Which of the crystals that contain strontium has the wanted effective electron mass

Which of 8 crystals that contain strontium has an effective electron mass of 0.270 mₑ, within 0.010 mₑ? The effective electron mass is calculated with LDA in SIESTA, one candidate at a time.

The table lists the band gap of each candidate from earlier calculations.

```
candidate                  band gap (eV)
Sr2ZrHfO6 (I4/m)                   3.863
SrHfO3 (I4/mcm)                    4.079
SrCaZr2O6 (P4/mmm)                 3.213
SrSnO3 (cubic perovskite)          1.182
BaSrPb2O6 (Imm2)                   0.416
Sr2ZnN2 (I4/mmm)                   0.716
SrZrO3 (cubic perovskite)          3.227
SrSnO3 (P4/mbm)                    1.743
```

We rely on a trend seen in crystals that contain strontium. There, the effective electron mass is mostly larger when the band gap is larger. The trend applies only to crystals that contain strontium.

1. For the first candidate, SrZrO3, the effective electron mass is 0.460 mₑ.
2. Above target. We move to a smaller band gap and calculate SrSnO3 (P4/mbm), at 1.743 eV. This gives 0.275 mₑ.

The result matches the target within the tolerance. The search ends with this crystal after two runs.